# Adjustment of biaxial strain in the (010) plane to meet a strain normal to the plane specification for KFeCl3 (Pnma)

The task is to locate the biaxial strain in the (010) plane at which KFeCl3 (Pnma) reaches a strain normal to the plane of 0.687 %, with a tolerance of 0.200 %. Calculations were done with PBEsol in GPAW. Only the following settings can be checked: -1.5, -0.75, +0.75 and +1.5 %.

Run 1 was made at +1.5 % and gave −0.840 %. Current result: too low. It is known that a crystal that is stretched in a plane usually gets thinner across it. That points to −0.75 %, which gives 0.575 %. Since this is within tolerance, the search ends after two runs.